### Search over pressure for a target mean nearest-neighbour distance in KBr (rock salt)

We search for the pressure at which the mean nearest-neighbour distance of KBr (rock salt) reaches 3.199 Å within 0.007 Å, using r2SCAN calculations in VASP 6.6.1. The available settings are limited to 0, 1, 2 and 3 GPa.

A first run at 0 GPa gives a value of 3.304 Å. We know that pressure usually brings the atoms closer together. As the present value is too high, the search continues with 2 GPa and obtains 3.198 Å.

This value is within the tolerance, which ends the search. Interpolation between the runs gives about 1.98 GPa as the setting for exactly 3.199 Å.